Target: a volume per atom of 12.947 Å³ for Ni2CuSn (P3m1), within 0.030 Å³. The setting to vary is the biaxial strain in the (0001) plane. All runs use MACE-MPA-0 in MACE. Only -4.5, -3, -1.5 and 0 % can be used. Other settings are not available for runs.

The first run is at 0 %. It gives 13.384 Å³. The value so far is too high. It is known that stretching a crystal usually gives it more volume. The next setting is therefore -1.5 %. It gives 13.135 Å³. A straight line through the last two runs reaches the target at about -2.6 %. The nearest available setting is -3 %. It gives 12.931 Å³. The target is met. The search ends here, after three runs.